Among 11 crystals that contain palladium, one with a volume per atom of 19.581 Å³, within 0.300 Å³, is sought. Each candidate gets its own SG4 calculation in VASP. For guidance, the known mean atomic mass of all candidates:

| candidate | structure | mean atomic mass (u) |
|---|---|---|
| Nb3Pd4 | I4/mmm | 101 |
| InAu2PdSb | P3m1 | 147 |
| AgPd | P4/nmm | 107 |
| CuAgPdSn | Pmmm | 99 |
| Ti2Al2Cu2PdPt | P-4m2 | 72 |
| Al5Pd | I4/mcm | 40 |
| AlCuPd2 | P4/mmm | 76 |
| AgPd | P4/mmm | 107 |
| CoPdO2 | R-3m | 49 |
| CuPd | CsCl type | 85 |
| In2AuPd2 | P3m1 | 128 |

In crystals that contain palladium, mean atomic mass is a useful guide, since earlier results mostly pair a higher mean atomic mass with a larger volume per atom.

First candidate: CuPd, with a volume per atom of 13.003 Å³. That is below the target, so the next candidate should have a higher mean atomic mass: InAu2PdSb, whose mean atomic mass is 147 u. It gives 21.018 Å³. A straight line through the last two results puts the target at a mean atomic mass of about 136 u. Of those left, In2AuPd2 comes nearest (128 u) and gives 18.863 Å³. Target 19.581 Å³ not reached. The rule behind the search and the results to date point to a mean atomic mass between 128 u and 147 u. No untried candidate lies there. The closest result came from In2AuPd2, with 18.863 Å³.